We want to know at which strain along a shortest lattice vector under uniaxial stress the electron affinity of MoS2 (single layer) comes to 4.031 eV, give or take 0.010 eV. The calculations were done with HSE06 in VASP. The structures used here come from an earlier relaxation with PBEsol, not with the method used for these values. Keep in mind that we can run it at 0, +0.75, +1.5 and +3 %, and at no other setting.

At 0 %, the first calculation gave 3.981 eV.

Next comes +0.75 %, with a result of 4.036 eV. The reason for this choice is that the first run, at an end of the available settings, gave a value that was too low, which leaves only one side open. This result is close enough to 4.031 eV, so no further runs are needed. The search took two runs in total.